## Films with (001) faces: screening by electron affinity

This section searches 11 films with (001) faces for one whose electron affinity is 1.87 eV, within 0.10 eV. Each candidate is calculated separately with LDA in GPAW. The crystal structures were relaxed beforehand with r2SCAN, a different method from the one used for these values. The candidates and their band gaps, taken from earlier calculations, are as follows.

| candidate | crystal structure | film | band gap (eV) |
|---|---|---|---|
| PbSe(001) | rock salt | 15.6 Å | 0.663 |
| NaHS(001) | P2_1/m | 11.6 Å | 2.959 |
| CaCl2(001) | Pnnm | 10.3 Å | 4.794 |
| CdSb(001) | Pbca | 8.5 Å | 0.750 |
| AlN(001) | rock salt | 6.1 Å | 3.316 |
| SiGeO4(001) | P-42_1m | 16.8 Å | 0.856 |
| KSbS2(001) | C2/c | 14.6 Å | 1.248 |
| AlAs(001) | Pa-3 | 13.9 Å | 1.044 |
| TiO2(001) | Pbcn | 9.8 Å | 2.459 |
| CsClO4(001) | F-43m | 8.1 Å | 5.530 |
| KHgSe(001) | C2/m | 21.7 Å | 0.728 |

Among films with (001) faces, earlier calculations indicate that those with a larger band gap generally have a smaller electron affinity, and the selection was made on this basis. Starting with CdSb(001), the calculated value is 4.00 eV. The value exceeds the target. The next candidate therefore has a larger band gap: AlN(001), at 3.316 eV, which gives 1.84 eV. As the result lies within the tolerance, the search ended with this crystal.